**Selection from crystals of three elements by effective electron mass**

Which of 9 crystals of three elements has an effective electron mass of 0.61 mₑ, within 0.02 mₑ? To answer this, the effective electron mass was calculated for one candidate at a time with rSCAN in GPAW. Each candidate's minimum direct gap has been obtained in earlier calculations. The values are summarised in the following table.

| candidate | minimum direct gap (eV) |
|---|---|
| Li2CN2 (I4/mmm) | 4.0 |
| AlGa2As3 (I-4m2) | 1.4 |
| AlB2As3 (I-4m2) | 0.9 |
| GaBP2 (P-4m2) | 1.0 |
| Na2PdC2 (P-3m1) | 1.1 |
| Al4As3P (Amm2) | 1.8 |
| KLuS2 (R-3m) | 3.6 |
| HfRhP (half-Heusler) | 1.2 |
| LaGaO3 (cubic perovskite) | 4.1 |

Since, for crystals of three elements, a larger minimum direct gap has mostly been found together with a larger effective electron mass, this trend served as a guide for the choice.

The first candidate is Al4As3P, with a calculated effective electron mass of 0.31 mₑ. Since the value falls short, a candidate with a larger minimum direct gap comes next. That is KLuS2 (3.6 eV), which gives 0.52 mₑ. Since the value is below the target, the next choice is LaGaO3, whose minimum direct gap is larger at 4.1 eV. The result is 0.62 mₑ. Because this result lies within the tolerance, this crystal is the one sought, identified after three runs.